Among 12 crystals of space group C2, we look for one with a formation energy of -2.62 eV/atom within 0.10 eV/atom. MACE-MPA-0 calculations in MACE handle one candidate after the other. The table below shows the mean nearest-neighbour distance of each candidate, as found in earlier calculations.

| candidate | mean nearest-neighbour distance (Å) |
|---|---|
| AlGa3InAs5 | 2.509 |
| HfTaSi2Ge2 | 2.652 |
| Ge5Sn2Pb3 | 2.692 |
| Na4IrRuO6 | 2.137 |
| Na2TaNbO6 | 2.066 |
| Cd2Cu2Ag2GeSnSe8 | 2.503 |
| ZrPdSi2Ge2 | 2.666 |
| AlAgAs2P2 | 2.402 |
| Si9Pb | 2.523 |
| HfTiSi6O16 | 1.650 |
| Al2In6Sb5As3 | 2.649 |
| ScGaSi2O7 | 1.713 |

For crystals of space group C2, earlier results link a larger mean nearest-neighbour distance to a higher formation energy in most cases, and the choice of the next candidate follows this trend.

Al2In6Sb5As3 comes first and gives a formation energy of -0.18 eV/atom.

Since the value is too high, we move to a smaller mean nearest-neighbour distance and calculate Na2TaNbO6 (2.066 Å), which yields -2.65 eV/atom.

This crystal meets the target, and the search ends.